The aim was to find, among 12 crystals that contain chlorine, one whose minimum direct gap is 2.12 eV to within 0.20 eV, calculating candidates one after another with r2SCAN in VASP. Before the calculations, the structures were relaxed with a different method, PBEsol. For each candidate the mean atomic mass was known beforehand, as the table shows.

| candidate | mean atomic mass (u) |
|---|---|
| NaClO4 (Cmcm) | 20 |
| Cs2GeSnBr3Cl3 (Pmmm) | 80 |
| CsGeI2Cl (Pmm2) | 99 |
| NaMgHCl2 (P2/m) | 24 |
| Cs3NaIBrCl2 (P4/mmm) | 87 |
| AuCl (I4_1/amd) | 116 |
| Ag5PS4Cl2 (Amm2) | 64 |
| AlCuAsCl (R3m) | 50 |
| PbClF (P4/nmm) | 87 |
| Li2AgCl3 (Immm) | 38 |
| Cs2Ge2BrCl5 (Cmmm) | 67 |
| CsClO3 (Pnma) | 43 |

In earlier results for crystals that contain chlorine, the minimum direct gap was mostly smaller where the mean atomic mass was higher. The search uses this as a guide.

We started with NaMgHCl2, which gives 5.27 eV. The value is above the target, and the next candidate therefore has a higher mean atomic mass. For Ag5PS4Cl2, with 64 u, the result is 2.15 eV. This is within the tolerance, so the crystal sought has been found after two runs.